### How to tune the density of CaCu5 (P6/mmm) through the share of Cu replaced by Pt

Our goal is a density of 6.5 g/cm³ for CaCu5 (P6/mmm), within 0.5 g/cm³, and the setting we can change is the share of Cu replaced by Pt. We find it by running PET-OMAD-S calculations in UPET. To answer this, we work with a short list of settings: 0, 20, 60, 80 and 100 %. No other settings can be used for the runs.

Our first calculation is at 100 %, and the result is 15.8 g/cm³. With 60 %, the next run gives 12.7 g/cm³. We chose this setting because the first run, made at one end of the range, gave a value that was too high, which leaves only the settings on one side. The last step went the right way but not far enough, so the next run is at 0 %, further on. It gives 6.8 g/cm³. The result at 0 % is 6.8 g/cm³, and this is close enough to 6.5 g/cm³. In total we needed three runs.